Using r2SCAN+D3(BJ) in VASP, we search for the share of Cl replaced by Te at which the gap between filled and empty levels of BeCl2 (Ibam) equals 1.41 eV within 0.08 eV. The available settings are limited to 0, 5, 12.5 and 25 %.

At 25 %, the first run gives 1.15 eV.

Result of the first run: too low, at the end of the range of settings. The search therefore continues on the one remaining side, with 5 %, which gives 1.38 eV. That lies within tolerance of the target of 1.41 eV. The search ends after two runs.